The question is which of 10 crystals of space group Immm has a minimum direct gap of 0.259 eV to within 0.040 eV. The minimum direct gap is obtained candidate by candidate from PBEsol calculations in SIESTA 5.4.2.

Earlier calculations provide the formation energy for each of the candidates, which we collect in the table below.

| candidate | formation energy (eV/atom) |
|---|---|
| K2PtS2 | -1.09 |
| Al2Se3 | -0.76 |
| Li2PdO2 | -1.51 |
| Hf2TeN2 | -1.67 |
| Sc2AlN3 | -2.02 |
| MgPb2TeSe2 | -0.70 |
| Hf2SN2 | -2.00 |
| Pb3TeSe2 | -0.51 |
| Li9BiSb2 | -0.63 |
| Sc4InN5 | -1.88 |

Among crystals of space group Immm, a higher formation energy has mostly gone together with a smaller minimum direct gap in earlier results. This trend, which we apply only within crystals of space group Immm, guides our choice.

The first candidate is Sc2AlN3, whose minimum direct gap comes out at 1.525 eV. The result is too high, so we pick MgPb2TeSe2, which has a higher formation energy of -0.70 eV/atom. Its calculation gives 1.308 eV. The value is too high. A higher formation energy should help, so we take Pb3TeSe2, whose formation energy is -0.51 eV/atom, and obtain 0.267 eV. This crystal satisfies the target of 0.259 eV, which ends the search.